# A prescribed volume per atom for MgTi2O5 (Cmcm) and the share of Ti replaced by Zr required to reach it

For MgTi2O5 (Cmcm), the share of Ti replaced by Zr is sought at which the volume per atom amounts to 13.71 Å³, with a tolerance of 0.10 Å³. Calculations with SevenNet-0+D3(BJ) in SevenNet 0.13.0 serve to find it. The settings open to calculation are restricted to 0, 25, 50, 75 and 100 %.

The starting point is 0 %, for which 11.46 Å³ is found. The first run was made at the outermost setting available, and the value it gave lies below the target. Only settings on one side therefore remain, and the next run is made at 25 %, which gives 12.02 Å³. The target has been approached but not reached, and the next run is accordingly made further on, at 50 %. The result is 12.58 Å³. The change was in the right sense but insufficient. A run further on, at 100 %, follows and yields 13.68 Å³. The tolerance is thereby met, and no further runs are needed.

A summary of every run described so far is provided below, with the runs listed in the order in which they were made.

| share replaced (%) | volume per atom (Å³) |
|---|---|
| 0 | 11.46 |
| 25 | 12.02 |
| 50 | 12.58 |
| 100 | 13.68 |